Our target is a density of 8.81 g/cm³ for Ru2SnPbO6 (P4/mmm), within 0.02 g/cm³. We vary the pressure and calculate each setting with PBEsol in the unnamed code. We restrict the search to 0, 2.5, 5, 7.5 and 10 GPa, since these are the only settings at which a run is possible.

We start with 0 GPa and obtain 8.59 g/cm³. The last value is too low, and pressure raises the density. So we step to 2.5 GPa, where the calculation returns 8.70 g/cm³. A linear estimate from the last two runs points to about 5.0 GPa. We run at 5 GPa, the closest setting we have, and get 8.80 g/cm³. That value lies close enough to the target, 8.81 g/cm³, and we stop after three runs.